# Adjusting the biaxial strain in the (010) plane to obtain a chosen mean nearest-neighbour distance for Ca3SbP (Pmm2)

To find out at which biaxial strain in the (010) plane the mean nearest-neighbour distance of Ca3SbP (Pmm2) equals 2.939 Å to within 0.001 Å, a series of PBE calculations was run in CP2K 2026.2. Only the settings -2.25, -1.5, -0.75 and 0 % were available for the runs.

I started with a run at -1.5 %, which gives 2.931 Å. It is known that stretching a crystal usually moves its atoms apart. As the current value was too low, this pointed towards 0 %, and that run returned 2.947 Å. A linear estimate from the last two runs puts the target near -0.75 %, so I chose the nearest available setting, -0.75 %, where the result is 2.939 Å. This value is sufficiently close to the target, and so no further runs were needed.